This search examines 14 crystals of space group I422 for a formation energy of -1.75 eV/atom, with a tolerance of 0.08 eV/atom. Each candidate is calculated individually with PBE, using Quantum ESPRESSO. Values of the mean nearest-neighbour distance from earlier calculations are listed below for all candidates.

<table>
<tr><th>candidate</th><th>mean nearest-neighbour distance (Å)</th></tr>
<tr><td>In4NiAg</td><td>2.84</td></tr>
<tr><td>Zr4CoHg</td><td>2.81</td></tr>
<tr><td>Al4CoPt</td><td>2.55</td></tr>
<tr><td>AuRhPb4</td><td>3.01</td></tr>
<tr><td>Hf4ZnSi</td><td>2.76</td></tr>
<tr><td>LiCr2InF8</td><td>2.03</td></tr>
<tr><td>BaSrO4</td><td>1.92</td></tr>
<tr><td>LiInNi2F8</td><td>2.01</td></tr>
<tr><td>Zr4CoCu</td><td>2.72</td></tr>
<tr><td>TiFeSb4</td><td>2.88</td></tr>
<tr><td>SrCaO4</td><td>1.86</td></tr>
<tr><td>Zr4CoAg</td><td>2.78</td></tr>
<tr><td>MnAl4Au</td><td>2.63</td></tr>
<tr><td>Ta4NiRu</td><td>2.63</td></tr>
</table>

Since earlier results for crystals of space group I422 show a higher formation energy mostly where the mean nearest-neighbour distance is larger, the candidates are chosen with this in view.

The first calculation, for Ta4NiRu, gives -0.20 eV/atom. As the result exceeds the target, the next candidate should have a smaller mean nearest-neighbour distance. SrCaO4, at 1.86 Å, is chosen and yields -1.76 eV/atom. Accordingly, this is the crystal sought, and the search is concluded.